### Selecting one of the crystals that contain aluminium by formation energy

This section searches 10 crystals that contain aluminium for one with a formation energy of −0.453 eV/atom within 0.070 eV/atom. Each candidate's formation energy is calculated in turn with PBE, using SIESTA. The mean nearest-neighbour distance of each candidate is known from earlier calculations and is listed below.

```
candidate       structure  mean nearest-neighbour distance (Å)
Li2AlGaO4            C2/m                               2.0036
Li3AlNi3O8           R-3m                               1.9613
AlAu3          Cu3Au type                               2.9030
AlNi2Cu2IrMo2        Pmmm                               2.6256
Al7Ag               P-6m2                               2.8655
Al5InAs3P3             Cm                               2.4358
Al2GaIn2Sb5            C2                               2.7405
AlNi                 R-3m                               2.5129
AlGaSbAs               Pc                               2.5444
AlNiCuAg            F-43m                               2.6119
```

The choice is guided by earlier results for crystals that contain aluminium, in which a larger mean nearest-neighbour distance usually accompanies a higher formation energy.

The search starts with Li2AlGaO4, which gives −2.368 eV/atom. This is too low, so a crystal with a larger mean nearest-neighbour distance comes next: Al2GaIn2Sb5, whose mean nearest-neighbour distance is 2.7405 Å. It gives −0.158 eV/atom. A straight line through the two most recent results gives an estimated mean nearest-neighbour distance of 2.6421 Å for the target. AlNi2Cu2IrMo2, whose mean nearest-neighbour distance of 2.6256 Å is the nearest available, gives 0.038 eV/atom. AlNi2Cu2IrMo2 does not follow the expected trend: its result is further from the target. The mean nearest-neighbour distance alone is therefore not a reliable guide, and the search carries on. Since the result is above the target, Al5InAs3P3 is chosen next for its smaller mean nearest-neighbour distance of 2.4358 Å. Its result is −0.495 eV/atom. That matches the target of −0.453 eV/atom to within tolerance, so this crystal is the one sought, found after four runs.